The aim is to find the strain along [11-20] under uniaxial stress at which the minimum direct gap of AlN (wurtzite) reaches 3.935 eV, to within 0.010 eV. This is answered with PBEsol calculations in Quantum ESPRESSO 7.5. Only the settings 0, +1, +2 and +3 % are available for these runs.

Run one is made at 0 % and gives 4.076 eV.

The first run was made at one end of the range of settings, and its value came out too high. Only settings on one side of it therefore remain, so +2 % was run next, giving 3.932 eV.

With this the target of 3.935 eV is met to within tolerance, and no further runs are needed.